The task is to find, among 12 crystals of three elements, one whose effective hole mass equals 2.4 mₑ within 0.1 mₑ. Calculations with PBE in CP2K 2026.2 are done one candidate at a time. The structures used here come from an earlier relaxation with PBEsol.

For each candidate, the band gap has already been calculated. We collect these values here.

```json
[
  {"candidate": "Al5Sb2P3", "structure": "I-4m2", "band gap (eV)": 0.887},
  {"candidate": "Ge5Te3S2", "structure": "Cm", "band gap (eV)": 0.474},
  {"candidate": "GePN3", "structure": "Amm2", "band gap (eV)": 0.760},
  {"candidate": "Al4InP5", "structure": "R3m", "band gap (eV)": 1.180},
  {"candidate": "HfSnN2", "structure": "Ima2", "band gap (eV)": 1.584},
  {"candidate": "AlInS3", "structure": "R3c", "band gap (eV)": 1.606},
  {"candidate": "SrSnO2", "structure": "P2_1/m", "band gap (eV)": 1.761},
  {"candidate": "Na5Li3F8", "structure": "I4/mmm", "band gap (eV)": 6.893},
  {"candidate": "Si3SnO8", "structure": "Immm", "band gap (eV)": 3.440},
  {"candidate": "Al5C3N", "structure": "P6_3mc", "band gap (eV)": 0.869},
  {"candidate": "Si8GeSn3", "structure": "P1", "band gap (eV)": 0.376},
  {"candidate": "Ti3SiO8", "structure": "C2/m", "band gap (eV)": 1.450}
]
```

Among crystals of three elements, a larger band gap mostly goes with a larger effective hole mass. We use this to guide the search.

1. The search starts with AlInS3, which gives 0.7 mₑ.
2. Too low. We move to a larger band gap and select Na5Li3F8, with 6.893 eV. There the value is 2.4 mₑ.

This is the crystal we were looking for.